Which of 10 point defects in crystals that contain yttrium has a defect formation energy of 1.273 eV, within 0.300 eV? We calculate the defect formation energy for one candidate at a time, with MACE-MPA-0 in MACE. The table below shows the outward shift of the neighbours for each candidate, taken from earlier calculations.

| candidate | crystal structure | defect | mean outward shift of neighbours (Å) |
|---|---|---|---|
| PaYO4 | I4_1/amd | Pa vacancy, cell of 23 atoms | 0.2 |
| YMgAg | P-62m | Mg vacancy, cell of 26 atoms | 0.0 |
| YTaW4 | F-43m | Y vacancy, cell of 23 atoms | -0.1 |
| YCuAs2 | P4/nmm | Y vacancy, cell of 31 atoms | 0.0 |
| YScInN3 | P3m1 | Y vacancy, cell of 23 atoms | 0.1 |
| Y2Sc3N5 | C2/m | Sc vacancy (site 1 of 2), cell of 29 atoms | 0.2 |
| YIn2N3 | P-3m1 | Y vacancy, cell of 23 atoms | 0.1 |
| TbYGa4 | P6/mmm | Ga vacancy, cell of 23 atoms | -0.2 |
| YSc2InN4 | I-4m2 | Y-on-Sc antisite (site 2 of 2), +2.25% biaxial strain in the (001) plane, cell of 32 atoms | 0.1 |
| CsYO2 | P6_3/mmc | O vacancy, cell of 31 atoms | 0.1 |

The choice follows a trend from earlier results for point defects in crystals that contain yttrium: a larger outward shift of the neighbours mostly comes with a higher defect formation energy.

We start with the Y vacancy in YScInN3. The result is 6.189 eV.

The result lies above the target. The next candidate needs a smaller outward shift of the neighbours. We take the Mg vacancy in YMgAg (0.0 Å) and get 1.371 eV.

That matches the target of 1.273 eV, and we stop here after two runs.